On the choice of strain along [1-100] under uniaxial stress that gives NaAlO2 (R-3m) a desired uniaxial stress

Calculations with PBE in VASP 6.6.1 are used to determine the strain along [1-100] under uniaxial stress at which NaAlO2 (R-3m) attains a uniaxial stress of −2.90 GPa, to within 0.30 GPa. It should be kept in mind that the available settings are restricted to -1, -0.5, +0.5 and +1 %, and no calculation can be performed between or beyond them.

We begin at +0.5 %, where the calculation gives 1.40 GPa. It is known that more stretching needs more tensile stress. With the current value too high, this fixes the side on which the search must continue, and the run with −0.5 % returned −1.43 GPa. On a linear estimate based on the last two runs the target lies at roughly −1.02 %. Of the settings available, −1 % comes closest, and there the result is −2.91 GPa. This meets the target −2.90 GPa within the tolerance, which concludes the search after three runs.